This entry tracks the search for the biaxial strain in the (100) plane that brings the density of SnO2 (rutile) to 7.23 g/cm³, within 0.01 g/cm³, using rigid-ion Morse calculations in LAMMPS 22 Jul 2025. The available runs cover -3.6, -2.4, -1.2 and 0 %, and nothing in between or beyond.

The first run, at 0 %, gives 6.97 g/cm³.

The value so far is too low. Since stretching a crystal usually lowers its density, the next setting to try is −1.2 %, which gives 7.05 g/cm³.

From the last two runs, a linear estimate gives roughly −3.9 %. The next run is at −3.6 %, the nearest available, and gives 7.23 g/cm³.

It is within the tolerance, so the search is done after three runs.